The target for TiPdGe (half-Heusler) is a volume per atom of 15.7 Å³, within 0.1 Å³. The setting to find is the pressure, and LDA calculations in GPAW are used for it. The available settings are 0, 5, 10 and 20 GPa, and no others.

The search begins at 0 GPa, with a result of 16.5 Å³. The value so far is too high. Since pressure lowers the volume per atom, the next setting to try is 10 GPa. It gives 15.7 Å³. So the setting is 10 GPa, giving 15.7 Å³ against a target of 15.7 Å³. In total the search took two runs.